The aim of this part of the work was to locate the share of Cd replaced by Mg for which the volume per atom of CdS (zinc blende) equals 24.724 Å³ within a tolerance of 0.100 Å³. The calculations were carried out with HSE06 in the unnamed code. Since runs are possible only at 0, 25, 50, 75 and 100 %, the answer is restricted to these values.

Starting at 75 %, we obtain 23.351 Å³. The value is below the target, but a single point cannot reveal which way to move, so a further calculation at 100 % was performed. It gives 22.700 Å³. Drawing a straight line through the last two points suggests that the target is reached at roughly 22 %. At the nearest available setting, 25 %, the calculation yields 24.751 Å³. This value lies within the tolerance, so the search was complete after three runs.